The target was a band gap of 0.20 eV, within 0.03 eV, and the candidates were 11 crystals that contain indium. I calculated them one at a time with rVV10 in Quantum ESPRESSO. Before these runs, the structures had already been relaxed with r2SCAN.

Here is the mean atomic mass for each candidate, which was known beforehand.

```
candidate         mean atomic mass (u)
YGaIn2N4 (Pm)                       56
In4SbP2N (Pmm2)                     82
In8AgAu (C222)                     122
GaIn2P3 (Imm2)                      65
In3Ru (P4_2/mnm)                   111
ScGaIn2N4 (Pm)                      50
MgGaIn2 (I-4m2)                     81
AlGa2In3Sb6 (Cm)                   103
AlGaIn2N4 (Pm)                      48
ScInN2 (P4/nmm)                     47
AlIn5P6 (Cm)                        66
```

In earlier results for crystals that contain indium, the band gap was mostly smaller when the mean atomic mass was higher, which I used to pick the next candidate. My first pick was AlIn5P6, with a result of 0.81 eV. Since the value was too high, I went for In3Ru, with a higher mean atomic mass of 111 u. It came out at 0.22 eV. The result was within the tolerance, so the search among the crystals ended here after two runs.